# Finding the biaxial strain in the (100) plane that gives ScTaGe2Pb2 (C2) a specified volume per atom

At which biaxial strain in the (100) plane does the volume per atom of ScTaGe2Pb2 (C2) come to 22.167 Å³, within 0.040 Å³? Calculations with CHGNet 0.3.0, carried out in the chgnet package, are used to answer this. Calculations can be carried out only at the following settings: 0, +1.5, +3 and +4.5 %.

The initial calculation at +4.5 % yields 22.715 Å³.

The result so far is too high, and since stretching a crystal usually gives it more volume, the setting +1.5 % is the appropriate next step. It gives 22.140 Å³.

This lies within the tolerance of the target value, and no further runs are needed.

An interpolation between the runs places the exact value of 22.167 Å³ at about +1.64 %.